The search covers 13 crystals of two elements, looking for a c-axis lattice thermal conductivity at 300 K of 39.1 W/(m K) within 2.0 W/(m K). I calculated the c-axis lattice thermal conductivity at 300 K for one candidate at a time, with r2SCAN in the unnamed plane-wave code. Before starting, we already had the mean atomic mass for all candidates, given in the following table.

```json
[
  {"candidate": "SiO2", "structure": "P3_221", "mean atomic mass (u)": 20.0},
  {"candidate": "Si11Ge", "structure": "P3m1", "mean atomic mass (u)": 31.8},
  {"candidate": "La2O3", "structure": "P-3m1", "mean atomic mass (u)": 65.2},
  {"candidate": "Ge5Sn3", "structure": "R3m", "mean atomic mass (u)": 89.9},
  {"candidate": "BaO", "structure": "P6_3/mmc", "mean atomic mass (u)": 76.7},
  {"candidate": "Al2O3", "structure": "R-3c", "mean atomic mass (u)": 20.4},
  {"candidate": "Ga2Se3", "structure": "I4_1md", "mean atomic mass (u)": 75.3},
  {"candidate": "Ga3Ru", "structure": "P4_2/mnm", "mean atomic mass (u)": 77.6},
  {"candidate": "Al2S3", "structure": "I4_1md", "mean atomic mass (u)": 30.0},
  {"candidate": "BaSe3", "structure": "P-42_1m", "mean atomic mass (u)": 93.6},
  {"candidate": "Ga2O3", "structure": "R-3c", "mean atomic mass (u)": 37.5},
  {"candidate": "MgO", "structure": "P4_2/mnm", "mean atomic mass (u)": 20.2},
  {"candidate": "Si5Ge", "structure": "P3m1", "mean atomic mass (u)": 35.5}
]
```

Earlier results for crystals of two elements show that those with a higher mean atomic mass mostly have a lower c-axis lattice thermal conductivity at 300 K. That gives a sensible way to choose which candidate to try.

The search begins with La2O3. Its c-axis lattice thermal conductivity at 300 K is 3.9 W/(m K).

Too low, so the next choice is a crystal whose mean atomic mass is lower. That is Si11Ge, at 31.8 u, and it comes out at 38.8 W/(m K).

That is close enough to 39.1 W/(m K), so the search stops with this crystal.